### Candidate selection for a required band gap among crystals of 5 elements

This memo sets out a search among 13 crystals of 5 elements for a band gap of 2.57 eV within 0.10 eV, calculating one candidate at a time with r2SCAN+D3(BJ)-ATM in the unnamed code. The table below lists the formation energy of every candidate, as obtained in earlier calculations.

| candidate | formation energy (eV/atom) |
|---|---|
| Zn3Al3Sb2AsSe3 (Cm) | -0.575 |
| CdCu3SiSnO8 (R3m) | -1.402 |
| Mg2Cd2HgTe2Se3 (P1) | -0.800 |
| LaTaSiGeO8 (I-4m2) | -2.819 |
| Al3GaSb2AsP (Pm) | -0.381 |
| Ga4Cu2P2Se3S (C2) | -0.572 |
| Mg3ZnSiSnO8 (R3m) | -2.544 |
| Ga3In5Te2Se2S4 (P3m1) | -0.611 |
| GaIn3Sb2AsP (Pm) | -0.266 |
| AlGaIn2AsP3 (Cm) | -0.465 |
| H2C6S2I2O (P-1) | 0.021 |
| BaSrZrHfO6 (P4/nmm) | -3.642 |
| ZnH10C10N2F4 (P2_1/c) | -0.563 |

Among crystals of 5 elements, a higher formation energy has generally gone with a smaller band gap in earlier results, and the search is steered accordingly. We began with GaIn3Sb2AsP, which gives 0.20 eV. This is below the target, so a crystal with a lower formation energy was chosen next: Mg3ZnSiSnO8, whose formation energy is -2.544 eV/atom. It gives 3.05 eV. The value exceeds the target. We therefore moved to CdCu3SiSnO8, whose formation energy is higher at -1.402 eV/atom, and obtained 0.96 eV. Outcome: no match found. The guiding rule, taken together with the results so far, places the formation energy of the required crystal between -2.544 eV/atom and -1.402 eV/atom. No untried candidate lies in that interval. Closest result recorded: Mg3ZnSiSnO8, with 3.05 eV.